Finding the pressure that gives TiWN2 (R-3m) the required lattice parameter c

Target: a lattice parameter c of 15.115 Å for TiWN2 (R-3m), within 0.004 Å. Setting varied: pressure. Method: PBE in Quantum ESPRESSO. Only the settings 0, 1.5, 3 and 6 GPa can be used here, so any value in between has to be judged from these runs.

Starting at 0 GPa, we obtain 15.159 Å. The current value is too high, and pressure usually shortens the lattice parameters. This points to 1.5 GPa as the next setting. The run gives 15.136 Å. A straight line through the last two runs reaches the target at about 2.9 GPa. The nearest available setting is 3 GPa, which gives 15.114 Å. That meets the target within the tolerance, which ends the search after three runs.